Selecting among crystals of space group P-4c2 by formation energy

Which of the 10 crystals of space group P-4c2 has a formation energy of −0.197 eV/atom? A result within 0.030 eV/atom is accepted, and the formation energy is obtained for each candidate separately from PBEsol calculations in VASP. Below, each candidate is listed together with its known mean atomic mass.

| candidate | mean atomic mass (u) |
|---|---|
| Co2Pb3 | 147.89 |
| Co2Sn3 | 94.80 |
| Co2Si3 | 40.42 |
| Ru2Sn3 | 111.65 |
| Fe2Si3 | 39.19 |
| Ru2Pb3 | 164.75 |
| Os2Si3 | 92.94 |
| Ga3Co2 | 65.41 |
| Ru2Si3 | 57.28 |
| Ru2Ge3 | 84.01 |

Among crystals of space group P-4c2, a higher mean atomic mass has mostly been found to go with a higher formation energy. The choice of candidates is guided accordingly.

1. A first calculation is made for Co2Sn3, giving −0.026 eV/atom.
2. A value above the target calls for a crystal with a lower mean atomic mass. The choice falls on Ga3Co2 (65.41 u), which yields −0.180 eV/atom.

This crystal is therefore the one sought, and the search is ended.